Which of 10 crystals that contain selenium has a maximum instantaneous d-shell moment of 1.7 μB, within 0.1 μB? To find out, I calculated the maximum instantaneous d-shell moment for one candidate at a time. I used PBEsol+DMFT in w2dynamics. These calculations start from structures that had already been relaxed with r2SCAN+D3(BJ). The DMFT results are for the paramagnetic state at 600 K. Earlier calculations provide the maximum lasting d-shell moment of all candidates. These values are listed below.

| candidate | max. lasting moment of a d shell (μB) |
|---|---|
| NbSe2 (R3m) | 0.289 |
| PdTeSe (P3m1) | 0.038 |
| PdSe2 (CdI2 type) | 0.024 |
| V2Se (P4/nmm) | 0.258 |
| TiNbSe (P4/nmm) | 0.080 |
| TiTeSe (P2_1/m) | 0.092 |
| NbVSe4 (R3m) | 0.681 |
| V2WSe4S2 (P3m1) | 0.552 |
| NiSe2 (P6_3mc) | 0.063 |
| ZrHfV2Se8 (C2/m) | 1.108 |

Among crystals that contain selenium, a larger maximum lasting d-shell moment mostly goes with a larger maximum instantaneous d-shell moment. This is known from earlier results. It helps us choose the next candidate.

I started with NiSe2. The calculation gives 1.0 μB. The result falls short of the target. The next crystal needs a larger maximum lasting d-shell moment. V2WSe4S2 fits this with 0.552 μB. Its result is 1.9 μB. The value lies above the target. A crystal with a smaller maximum lasting d-shell moment is therefore next. This is NbSe2, at 0.289 μB. The result is 1.7 μB. This crystal meets the target. No further candidates need to be checked.